Problem: at which strain along [0001] under uniaxial stress does the transverse strain of ZrTe (WC type) reach −1.0 %, within 0.1 %? I answer this with r2SCAN calculations in the unnamed code. For the calculations, I am limited to -2.4, -1.2, +1.2 and +2.4 %.

The first run, at −1.2 %, gives 0.5 %. So far the value is too high. From physics, a crystal that is stretched in one direction usually shrinks across it. I therefore continue with +1.2 %, and the result is −0.5 %. From the last two points, a straight line gives roughly +2.4 %. The closest setting I can use is +2.4 %, and it gives −1.0 %. The run at +2.4 % gives −1.0 %, which lies within the tolerance. So the answer is +2.4 %, found in three runs.